To locate the biaxial strain in the (001) plane at which CoPd (Pmma) attains a strain normal to the plane of 1.609 % within 0.300 %, we performed LDA calculations in GPAW 26.7.0 at several settings. Within the present set of calculations, the setting can take only the values -3, -1.5, +1.5 and +3 %, and values in between are not accessible.

The search opens with a run at +1.5 %, which gives −1.374 %.

As the current result is too low and a crystal that is stretched in a plane usually gets thinner across it, the search continues on the side this indicates, with −1.5 %. That run gives 1.461 %. With this value inside the tolerance, the search is complete after two runs.